Suppose we want the mean nearest-neighbour distance of Si4Ge4PbC (R3m) to be 2.2948 Å, within 0.0020 Å. At which pressure does this happen? We find out through calculations with rev-vdW-DF2, run in VASP 6.6.1. Only 0, 2, 4 and 6 GPa are available as settings for the runs, and any answer must be chosen from among them.

Our first calculation, at 0 GPa, yields 2.3107 Å.

Because the current value is too high, we need to push it the other way. Here a basic physical fact helps: pressure usually brings the atoms closer together. Following it, we choose 2 GPa and obtain 2.2946 Å. The result lies within the tolerance, which means the search is finished. Reaching 2.2948 Å took two runs.